This page follows a search among 16 crystals of four elements for a minimum direct gap of 1.78 eV, within 0.20 eV. Each candidate gets its own PBE0@PBE calculation in GPAW. A relaxation with PBEsol provides the crystal structures for these calculations. We start from the mean atomic mass, already known for all candidates:

| candidate | mean atomic mass (u) |
|---|---|
| MgPb2Se2S (Immm) | 105 |
| Al3InAs2P2 (Pmm2) | 51 |
| YTaPb2F12 (C222) | 57 |
| Al2InAsP2 (Imm2) | 51 |
| Li2AlInSe4 (I-4) | 59 |
| GaInHgTe4 (Aem2) | 128 |
| Ba2NbBiO6 (Pmm2) | 67 |
| Sr2HfSnO6 (P4/mmm) | 57 |
| Y2GaInN4 (P2/m) | 52 |
| SrGaSiH (P3m1) | 47 |
| Mg3Cd3Se2S4 (Cm) | 58 |
| Zr2CdHgS6 (R32) | 69 |
| AlGaIn2As4 (Pm) | 78 |
| Ba2Zr6BCl17 (I4/m) | 55 |
| SnPb2TeSe2 (I4mm) | 136 |
| Cd5SnSe4S2 (P3m1) | 88 |

Among crystals of four elements, a higher mean atomic mass mostly goes with a smaller minimum direct gap, according to earlier results. This guides which candidate we try.

For Mg3Cd3Se2S4, the first candidate, we get 2.18 eV. This is too high, so we move to a crystal with a higher mean atomic mass: Ba2NbBiO6, with 67 u. It gives 4.08 eV. For Ba2NbBiO6, the value goes the wrong way, which shows that the mean atomic mass is not all that counts. We need a lower result, so we take MgPb2Se2S, with a higher mean atomic mass of 105 u. The calculation gives 2.10 eV. We need a lower result, so we take GaInHgTe4, with a higher mean atomic mass of 128 u. The calculation gives 1.65 eV. The search therefore ends with this crystal as the one we are looking for.